This section determines, by PBE calculations in CP2K, the strain along [010] under uniaxial stress that brings the uniaxial stress of ZrHf2NbN4 (Cmmm) to -7.2 GPa within 1.0 GPa. Calculations are available only at the following settings: -2.4, -1.2, +1.2 and +2.4 %.

The first run, at +2.4 %, gives 11.5 GPa. It is known that more stretching needs more tensile stress. With the present value too high, the next run uses +1.2 % and gives 6.1 GPa. Assuming a straight line through the last two results, the target lies near -1.8 %. The run is made at the closest available setting, -1.2 %, and gives -7.0 GPa. With this result the target of -7.2 GPa is reached within the tolerance, and the search stops.